**Finding the biaxial strain in the (0001) plane that gives ZnAl (R-3m) the wanted volume per atom**

At which biaxial strain in the (0001) plane does the volume per atom of ZnAl (R-3m) reach 15.21 Å³, within 0.03 Å³? To answer this, we ran PBE+D3 calculations in CP2K. We only have calculations at 0, +1, +2 and +3 %, so those are the settings to choose from.

The first run, at +2 %, gives 15.51 Å³. So far the result is too high. We know that stretching a crystal usually gives it more volume, so the search moves to +1 %. That run gives 15.37 Å³. Going by a straight line through the last two runs, the target should be at about −0.1 %. Running at the nearest setting, 0 %, gives 15.19 Å³. That counts as a match for the target, and the search ends here after three runs.